Which of the crystals that contain oxygen has the wanted electronic permittivity

Among 9 crystals that contain oxygen, one is sought whose electronic permittivity lies within 0.1 of 4.0. Candidates are calculated one after the other, using PBEsol in VASP. For each candidate, the minimum direct gap is known from earlier calculations. The values follow.

| candidate | minimum direct gap (eV) |
|---|---|
| ScAl2InO6 (P-3m1) | 3.1 |
| CaZnO2 (C2/m) | 2.9 |
| ScAl2BiO6 (R3) | 3.0 |
| Mg4ZnO5 (Immm) | 3.5 |
| CaMoO4 (I4_1/a) | 3.4 |
| Ca2TiSnO6 (P4mm) | 2.6 |
| SrTiSnPbO6 (P4mm) | 2.6 |
| Ba2ScTaO6 (Fm-3m) | 3.0 |
| TiSnO4 (Cmmm) | 1.7 |

Within crystals that contain oxygen, the electronic permittivity is mostly lower where the minimum direct gap is larger. Earlier results show this trend. It guides which candidate comes next.

Starting with TiSnO4 gives 5.8. The result is above the target. The next candidate should have a larger minimum direct gap. CaZnO2, at 2.9 eV, gives 4.5. The last two points, joined by a straight line, reach the target near a minimum direct gap of 3.4 eV. CaMoO4 is the nearest candidate left (3.4 eV). It gives 4.1. That is close enough to 4.0. This crystal is the one looked for.